# Strain along [110] under uniaxial stress and the density of BeSe (zinc blende)

The strain along [110] under uniaxial stress is sought at which the density of BeSe (zinc blende) comes to 4.259 g/cm³, within 0.007 g/cm³. The density is calculated with GFN1-xTB in tblite. Given: calculations can be carried out at -2.4, -1.2, 0, +1.2 and +2.4 % and at no intermediate or further setting.

The first run is at 0 % and gives 4.294 g/cm³. Result so far: too high. Known relation: stretching a crystal usually lowers its density. Next setting accordingly: +1.2 %. Value: 4.261 g/cm³. The result lies within the tolerance around the target 4.259 g/cm³. The search stops after two runs.